At which biaxial strain in the (10-10) plane does AlN (P6_3/mmc) attain a density of 3.49 g/cm³, to within 0.01 g/cm³? This was determined from rev-vdW-DF2 calculations performed with CP2K. Calculations are available only at the following settings: -1.5, -0.75, 0, +0.75 and +1.5 %.

The search started at +1.5 % with a result of 3.37 g/cm³. Because stretching a crystal usually lowers its density, a value that is too low indicates on which side the target lies. The next run was therefore made at 0 % and yielded 3.43 g/cm³.

A straight line through the last two runs reaches the target at about -1.50 %. The nearest available setting, -1.5 %, gives 3.49 g/cm³. This lies within the tolerance of the target value, and the search therefore stops here.

For reference, all calculations are collected below in the sequence in which they were carried out.

| strain (%) | density (g/cm³) |
|---|---|
| 1.5 | 3.37 |
| 0 | 3.43 |
| -1.5 | 3.49 |